## Matching a wanted volume per atom across crystals of three elements

The task: find one of 12 crystals of three elements whose volume per atom is 26.6 Å³, within 0.9 Å³. We calculate candidates one by one with PBEsol in VASP 6.6.1. For all candidates the mean atomic mass is known in advance. Here it is:

```
candidate         mean atomic mass (u)
NaLi2F3 (P-3m1)                  15.64
Y3GaN4 (Cmmm)                    49.06
Si3Ge3N8 (R3)                    29.59
CoIrSi (Pm)                      93.08
ZrMoSi (Pnma)                    71.75
Li5ReO6 (C2/m)                   26.41
RbNbSe3 (Amm2)                   83.06
Cd2PI (P3m1)                     95.67
TiTaC2 (R-3m)                    63.21
Ga3BP4 (P-43m)                   42.98
Cs3BrCl2 (P-6m2)                 91.59
Na3AgBr4 (Pm-3m)                 62.06
```

Among crystals of three elements, a higher mean atomic mass mostly goes with a larger volume per atom, as earlier results show. This guides our next pick. The search begins with Cs3BrCl2, at a volume per atom of 42.5 Å³. This is too high. So we pick a crystal with a lower mean atomic mass: Y3GaN4, with 49.06 u. It gives 13.3 Å³. A straight line through the two latest results points to a mean atomic mass near 68.43 u. The remaining candidate closest to this is ZrMoSi (71.75 u). The calculation yields 16.5 Å³. Too low. RbNbSe3 has a higher mean atomic mass, 83.06 u. Its result is 27.1 Å³. This is within the tolerance of the target, and the search stops after four runs.